**Selection of a crystal by maximum zone-centre phonon frequency without LO shift from crystals of space group R-3m**

Which of 11 crystals of space group R-3m has a maximum zone-centre phonon frequency without LO shift of 433.2 cm⁻¹, within 10.0 cm⁻¹? To answer this, MACE-MPA-0 calculations in MACE 0.3.16 were run for one candidate at a time. For reference, the candidates' bulk moduli from earlier calculations were as follows.

| candidate | bulk modulus (GPa) |
|---|---|
| Hf5B4C | 190.6 |
| Al6As2C3 | 108.5 |
| CoPdIr2Si8 | 166.5 |
| YInN2 | 139.0 |
| RbBiO2 | 64.6 |
| Zr3Ta5C8 | 343.7 |
| Mg6CdO7 | 146.4 |
| SrCaO2 | 92.4 |
| Zr2Ta3C5 | 327.9 |
| Sc4AlN5 | 208.7 |
| Sc2AlGa2N5 | 214.8 |

For crystals of space group R-3m, earlier results indicated that the maximum zone-centre phonon frequency without LO shift was mostly higher when the bulk modulus was higher. Candidates were picked on that basis. First, RbBiO2 was calculated. Its maximum zone-centre phonon frequency without LO shift came out as 357.6 cm⁻¹. The result lay below the target. The next candidate, Al6As2C3, had a higher bulk modulus (108.5 GPa) and gave 767.8 cm⁻¹. From the last two points, a straight line gave about 72.7 GPa for the bulk modulus at the target. SrCaO2, with 92.4 GPa, was nearest among those left and gave 428.7 cm⁻¹. It matched 433.2 cm⁻¹ within the tolerance, which identified it as the crystal looked for. The search took three runs.